# Finding the pressure at which CdO (rock salt) reaches the wanted mean nearest-neighbour distance

The task is to find the pressure at which CdO (rock salt) has a mean nearest-neighbour distance of 2.3924 Å, within 0.0030 Å. I use PBE calculations in VASP for it. The available runs cover 0, 3, 6 and 12 GPa, with nothing in between.

The first result, at 6 GPa, is 2.3574 Å. At this point the result is too low, and pressure usually brings the atoms closer together. That points to 3 GPa, and the run there gives 2.3735 Å.

A straight line through the last two results points to about -0.5 GPa. I run 0 GPa, the closest setting available, and it gives 2.3914 Å. That is within the tolerance, and the search stops here.

I put all the runs described so far into the following table, in the order I made them.

```
pressure (GPa)  mean nearest-neighbour distance (Å)
6                                            2.3574
3                                            2.3735
0                                            2.3914
```